The question here is which of 9 crystals that contain thallium has a shear modulus of 13 GPa, within 1 GPa. The shear modulus is calculated with PET-OMat-S in UPET 0.3.1, one candidate at a time.

Earlier calculations give the mean nearest-neighbour distance for every candidate, as follows:

```
candidate,structure,mean nearest-neighbour distance (Å)
InTlAsCl,Fmmm,2.85
Ti3TlN,Pm-3m,2.28
Tl2BiSbTe4,C2/m,3.21
LiTl2Bi3Se6,C2/m,2.98
CaScTlN2,R3m,2.28
GaIn2TlSb4,Pm,2.80
Ga3In2TlSb6,Pmm2,2.76
MgTiTlAg,F-43m,2.94
AlTlAsP,Pmm2,2.49
```

What helps here is that, for crystals that contain thallium, earlier results show a larger mean nearest-neighbour distance mostly going with a lower shear modulus. I picked candidates on that basis.

The first candidate was GaIn2TlSb4, with a shear modulus of 18 GPa.

Too high, so the search moved to a larger mean nearest-neighbour distance. The next candidate, MgTiTlAg with 2.94 Å, gave 24 GPa.

Against the rule of thumb, MgTiTlAg took the result further from the target. So the mean nearest-neighbour distance is only part of the picture, and the search continues. Since the result is above the target, I moved to a larger mean nearest-neighbour distance and took Tl2BiSbTe4 (3.21 Å), which gave 13 GPa.

Since that is close enough to 13 GPa, this crystal is the one the search was meant to find, and the search ends after three runs.